# Locating a prescribed effective hole mass among crystals of space group Fdd2

We seek, among 12 crystals of space group Fdd2, one whose effective hole mass is 1.348 mₑ within 0.040 mₑ, calculating the effective hole mass of one candidate at a time with PBEsol in VASP.

Values of band gap from earlier calculations are as follows.

```
candidate  band gap (eV)
Ca3P4               0.70
Ta2Te2S9            0.87
Sb2O3               2.85
AlGaInAs3           0.49
ZnPCN               1.55
Ba3P4               0.40
P2Se5               0.46
HfP2S6              2.29
In2O3               0.56
As2O3               3.49
SnSe2               0.99
TiP2S6              1.39
```

Trend for crystals of space group Fdd2 from earlier results: larger band gap, mostly larger effective hole mass. The candidates are chosen accordingly.

For P2Se5, the first candidate, the effective hole mass is 0.826 mₑ.

The result falls short of the target. Next: TiP2S6, whose band gap is larger (1.39 eV). Result: 1.359 mₑ.

The result matches the target 1.348 mₑ, so this is the crystal looked for. The search stops after two runs.